**Search over pressure for the volume per atom of AlB3N4 (Imm2)**

Target: a volume per atom of 10.11 Å³ for AlB3N4 (Imm2), within 0.08 Å³. Setting varied: pressure. Method: r2SCAN+D3(BJ) in VASP. The data set covers 0, 1.5, 3 and 4.5 GPa and no other settings.

Run 1 is at 0 GPa. The result is 10.30 Å³.

The last value was too high. It is known that pressure lowers the volume per atom. The next run therefore uses 1.5 GPa, and the result is 9.89 Å³. No available setting works. 0 GPa gives a result on one side of 10.11 Å³ and 1.5 GPa on the other. They are neighbours. Both miss the tolerance. The nearest result is 10.30 Å³, from 0 GPa. Interpolating between the two gives about 0.7 GPa.